Choosing the biaxial strain in the (0001) plane to tune the in-plane stress of V2InC (P6_3/mmc)

Using VASP 6.6.1 and r2SCAN, we sought the biaxial strain in the (0001) plane at which the in-plane stress of V2InC (P6_3/mmc) comes to 4.21 GPa, with a tolerance of 0.80 GPa. We can run at -3, -1.5, +1.5 and +3 % and at no other setting.

At +3 %, the starting value is 5.70 GPa. -1.5 % is run next, because the value is too high and more stretching needs more tensile stress. It gives -5.32 GPa. With the target between the values at -1.5 % and +3 %, a run at +1.5 % follows, giving 3.73 GPa. The result is within tolerance, which ends the search after three runs. Between the runs, an interpolation puts exactly 4.21 GPa near +1.87 %.